# Screening crystals of three elements for a target maximum zone-centre phonon frequency without LO shift

PBEsol calculations in Quantum ESPRESSO, one candidate at a time, seek a maximum zone-centre phonon frequency without LO shift of 419.1 cm⁻¹ (within 20.0 cm⁻¹) among 10 crystals of three elements. Earlier calculations provide the volume per atom of every candidate, listed below.

| candidate | structure | volume per atom (Å³) |
|---|---|---|
| TaV2N3 | R32 | 9.186 |
| Li4SO | P-43m | 16.961 |
| VAlC2 | P6_3mc | 11.500 |
| CaCrSe4 | I4_1/amd | 27.054 |
| Hf2TiN3 | P-3m1 | 10.722 |
| NbCrN2 | P4/mmm | 9.664 |
| LiPbH3 | cubic perovskite | 10.447 |
| ScBiO3 | P3m1 | 13.140 |
| Mg3BiH3 | Pm-3m | 21.134 |
| NbTl3Se4 | I-43m | 29.512 |

The choice is guided by earlier results for crystals of three elements: where the volume per atom is larger, the maximum zone-centre phonon frequency without LO shift is mostly lower.

Starting with NbCrN2 gives 541.9 cm⁻¹. This is too high, so a crystal with a larger volume per atom comes next: ScBiO3, with 13.140 Å³. It gives 527.4 cm⁻¹. The result is too high, so Li4SO follows, with a larger volume per atom of 16.961 Å³. It yields 715.8 cm⁻¹. With Li4SO, the result moves away from the target despite its volume per atom. The search proceeds. To bring the value down, CaCrSe4 with a larger volume per atom (27.054 Å³) is calculated next: 409.4 cm⁻¹. With the result inside the tolerance of the target, this crystal is the one sought. The search took four runs.